**Finding the pressure that gives ZnSe (wurtzite) a chosen elastic constant C11**

For ZnSe (wurtzite), we look for the pressure at which the elastic constant C11 comes to 112.70 GPa, within 0.60 GPa. Each run is a calculation with PET-OMAD-S in UPET. Calculations are available only at the following settings: 0, 1, 2, 3 and 4 GPa.

The first run, at 0 GPa, gives 106.10 GPa. Since the first run already sat at one end of the range of settings and its value was too low, the remaining candidates all lie on one side of it. Of these, 2 GPa comes next, and it gives 110.78 GPa. A linear estimate from the last two runs puts the target at about 2.8 GPa. The nearest setting we can use is 3 GPa, and it gives 112.49 GPa. This is within the tolerance of the target, so the search ends here.